Among 15 films that contain palladium, we look for a work function of 4.29 eV within 0.08 eV, calculating one candidate after another with r2SCAN in VASP.

The table lists the mean nearest-neighbour distance for each candidate, taken from earlier calculations.

```
candidate      crystal structure    film  mean nearest-neighbour distance (Å)
PdSn4(110)                  Ccce   8.4 Å                               2.7059
Y2Pd2Pb(100)              P4/mbm   7.7 Å                               2.8669
LaPd2Ge2(100)             I4/mmm   6.5 Å                               2.6181
PdPt(110)                 P4/mmm   9.7 Å                               2.7299
SrPd2As2(100)             I4/mmm   6.5 Å                               2.6244
Ag2PdSn(100)                Pmmn   9.4 Å                               2.7833
Pd4S(100)                P-42_1c   5.1 Å                               2.2802
Al2Pd(311)          antifluorite   8.9 Å                               2.4968
PdAs2(001)                  Pa-3   9.0 Å                               2.4445
In3Pd2(11-20)              P-3m1   6.8 Å                               2.7360
PdPtSi(100)                I-4m2  10.1 Å                               2.4242
Sr2AlPd2(100)               Fdd2  10.2 Å                               2.7330
NiPdSiGe(100)             Pmn2_1  10.0 Å                               2.3355
Ag2Pd3Sn(010)               C2/m   4.2 Å                               2.7409
PdPtSi2(010)              Pmc2_1   6.0 Å                               2.3704
```

The choice is guided by earlier results for films that contain palladium: where the mean nearest-neighbour distance is larger, the work function is mostly smaller.

The first result, for PdPtSi(100), is 5.09 eV.

Since the value is above the target, we turn to SrPd2As2(100), with a larger mean nearest-neighbour distance of 2.6244 Å. It returns 3.85 eV.

From the last two results, a linear estimate points to a mean nearest-neighbour distance of roughly 2.5534 Å. Among those left, Al2Pd(311) is closest with 2.4968 Å. It returns 4.36 eV.

This is within the tolerance, so this crystal is the one sought.